### Tuning the volume per atom of GaInSbAs (Pmm2) through the biaxial strain in the (100) plane

To find the biaxial strain in the (100) plane at which GaInSbAs (Pmm2) attains a volume per atom of 28.214 Å³, within 0.090 Å³, we performed a series of PET-MAD-S 1.6 calculations with UPET. Since runs are possible only at -2.4, -1.2, 0, +1.2 and +2.4 %, the answer is restricted to these values.

An initial calculation at +1.2 % yields 29.054 Å³. It is known that stretching a crystal usually gives it more volume. As the current result was too high, this pointed to 0 % as the next setting, and the run there gave 28.605 Å³. The straight line defined by the last two results crosses the target at approximately -1.0 %, so the next run was made at -1.2 %, the nearest available setting. It yields 28.153 Å³. This value lies within the tolerance, so the search was complete after three runs.

For completeness, every run discussed in this section is collected in the following table, arranged in the order in which it was carried out.

| strain (%) | volume per atom (Å³) |
|---|---|
| 1.2 | 29.054 |
| 0 | 28.605 |
| -1.2 | 28.153 |